Among 15 crystals that contain silicon, the workflow searches for one with a density of 5.3 g/cm³ within 0.3 g/cm³. The density is obtained from SCAN calculations in VASP, one candidate at a time. For all candidates, the mean atomic mass is available before the search begins. The values are as follows.

```
candidate,structure,mean atomic mass (u)
SiPbO4,Cmmm,49.9
SiPbBi2,R3m,163.3
SiSn,R-3m,73.4
Ca6SiGeN2,Fm-3m,36.9
Pd6Si2Ge,P-6,85.3
SiSn,P-6m2,73.4
Si4GeC3,P-43m,27.6
Si5Sn3,Cm,62.1
RuSi,NiAs type,64.6
HfNiSi,half-Heusler,88.4
SnSiO4,Pmmm,35.1
NiSi,CsCl type,43.4
Si3N4,P6_3/m,20.0
MgSiN2,P3m1,20.1
ZrBeSi,P6_3/mmc,42.8
```

In earlier results for crystals that contain silicon, the density mostly rises with the mean atomic mass, so that a higher mean atomic mass goes with a higher density. The candidates are chosen accordingly. The first candidate is SiPbO4, with a calculated density of 7.7 g/cm³. Since the value is too high, a candidate with a lower mean atomic mass is chosen next. This is Si3N4, whose mean atomic mass is 20.0 u, and its result is 3.2 g/cm³. By a straight line through the two latest results, the target lies near a mean atomic mass of 34.0 u. So next is SnSiO4, at 35.1 u: 5.8 g/cm³. From the last two points, a straight line predicts a mean atomic mass of roughly 32.2 u. The nearest remaining crystal is Si4GeC3, with 27.6 u. It yields 3.6 g/cm³. With the results at hand and the rule that steered the search, a suitable crystal would have a mean atomic mass somewhere between 27.6 u and 35.1 u. Among the candidates not yet tried, none lies in that range, and the search is closed after four runs. For reference, the closest value found was 5.8 g/cm³, obtained for SnSiO4.